Searching for a wanted band gap across crystals of space group Pmn2_1

Our goal is a crystal with a band gap of 0.4 eV, within 0.1 eV, chosen from 12 crystals of space group Pmn2_1. The calculations use rev-vdW-DF2 in VASP, and we run them for one candidate at a time. Here are the candidates together with their formation energies, taken from earlier calculations.

\begin{tabular}{lr}
\hline
candidate & formation energy (eV/atom) \\
\hline
Al2NCl & -0.9620 \\
Ge2NF & -0.7085 \\
SnPbTeS & -0.4235 \\
SiPbS2F2 & -1.5042 \\
Ge2TeSe & -0.1384 \\
NiCuAuSn & -0.0724 \\
HfWSe4 & -0.7545 \\
HgSnTeSe & -0.1779 \\
GePbSeS & -0.4409 \\
NiCuAgSn & -0.0081 \\
Ge2NCl & -0.2576 \\
TaCrSe4 & -0.6325 \\
\hline
\end{tabular}

Earlier results for crystals of space group Pmn2_1 show that those with a higher formation energy mostly have a smaller band gap. We can use this to guide our choice among the candidates. The first candidate is NiCuAuSn. Its band gap comes out as 0.0 eV. Too low, so next comes SnPbTeS with a lower formation energy of -0.4235 eV/atom, giving 0.3 eV. This matches the target of 0.4 eV, so this crystal is the one we were looking for. The search took two runs.